**Search over biaxial strain in the (0001) plane for the density of MgSiO3 (R-3)**

Goal: find the biaxial strain in the (0001) plane at which the density of MgSiO3 (R-3) reaches 4.00 g/cm³, within 0.02 g/cm³. Calculated with r2SCAN in VASP. Settings are limited to -3, -1.5, 0, +1.5 and +3 %. Other values cannot be run.

Started at 0 %. Result: 3.81 g/cm³. −3 % is next, because stretching a crystal usually lowers its density and the value so far is too low. It gives 4.00 g/cm³. This is within the tolerance of the target. The search ends.